## Target transverse strain of NiO (P4_2/mmc): search over strain along [100] under uniaxial stress

The transverse strain of NiO (P4_2/mmc) is to reach -0.20 %, within 0.04 %, by choice of the strain along [100] under uniaxial stress. Runs use r2SCAN in the unnamed plane-wave code. No settings other than -2, -1, +1 and +2 % are available for runs.

A first run at +2 % yields -0.41 %. So far the result is too low, and because a crystal that is stretched in one direction usually shrinks across it, the search moves to +1 %: -0.21 %. This is within the tolerance. The search is complete after two runs.